Calculations at the PBE+D3(BJ) level with VASP were used to find the pressure for which the lattice parameter a of ZrTe2 (CdI2 type) equals 3.88 Å to within 0.01 Å. The available settings are restricted to 0, 2, 4 and 6 GPa.

A first run at 2 GPa gave 3.81 Å. The value obtained so far was too low. Since pressure usually shortens the lattice parameters, the search moved to 0 GPa, which gave 3.88 Å. The deviation from the target of 3.88 Å is smaller than the tolerance, and the search was stopped at this point.